# Finding the biaxial strain in the (0001) plane that gives LuScO3 (P3m1) a target band gap

For LuScO3 (P3m1), the band gap should come to 3.599 eV, within 0.007 eV. Calculations with PBE in Quantum ESPRESSO determine the biaxial strain in the (0001) plane needed. Calculations are available only at the following settings: 0, +1.2, +2.4 and +3.6 %.

The search begins at 0 %, with a result of 3.654 eV. Starting at an extreme setting gave a value above the target. The remaining candidates therefore all lie on one side, and +1.2 % is tried next. The result is 3.615 eV. Continuing in the same direction, the run at +3.6 % yields 3.544 eV. The runs at +1.2 % and +3.6 % lie on either side of the target. At +2.4 %, in between, we obtain 3.579 eV. Between the neighbouring settings +1.2 % and +2.4 % the result passes the target value of 3.599 eV, but neither lies within the tolerance. The best available setting is +1.2 %, which gives 3.615 eV. Interpolating linearly puts the target at about +1.7 %.